We sought the biaxial strain in the (11-20) plane at which the mean nearest-neighbour distance of AlGa5Sb6 (P3m1) reaches 2.6711 Å, within 0.0020 Å, using r2SCAN calculations in VASP. Only the settings -1.5, -0.75, 0, +0.75 and +1.5 % are accessible in the present set of runs.

Starting from +0.75 %, we obtain 2.6647 Å. At this stage the result was too low. It is known that stretching a crystal usually moves its atoms apart, so +1.5 % was chosen next, giving 2.6704 Å. This lies within the tolerance, and the search for 2.6711 Å ended after two runs.